We seek, among 11 crystals that contain niobium, one with a volume per atom of 14.2 Å³ (tolerance 0.2 Å³). Candidates are calculated one by one with PBEsol in Quantum ESPRESSO 7.5. For every candidate the mean atomic mass is known in advance:

| candidate | structure | mean atomic mass (u) |
|---|---|---|
| NbCu | CsCl type | 78.2 |
| Nb5Al2C3 | R-3m | 55.5 |
| Nb3Au2 | I4/mmm | 134.5 |
| Ta2Nb2Mo2C3 | C2/m | 86.2 |
| NbW3 | R-3m | 161.1 |
| BaZrNbPbO6 | P4_2/mmc | 62.5 |
| NbRh3 | Cu3Au type | 100.4 |
| MgNbC2 | P4/mmm | 35.3 |
| Nb3CrC2N2 | Cm | 47.8 |
| NbCo2Ir | P4/mmm | 100.7 |
| NbW7C8 | Fm-3m | 92.2 |

Among crystals that contain niobium, a higher mean atomic mass has mostly gone with a larger volume per atom in earlier results, and we use this to choose. Starting with Nb3Au2, the calculated volume per atom is 17.2 Å³. Since the value exceeds the target, we choose a lower mean atomic mass: Ta2Nb2Mo2C3 (86.2 u), which gives 13.2 Å³. From the last two results, a straight line places the target at about 98.3 u in mean atomic mass. We take NbRh3 (100.4 u) and obtain 14.2 Å³. This crystal therefore meets the requirement, which ends the search.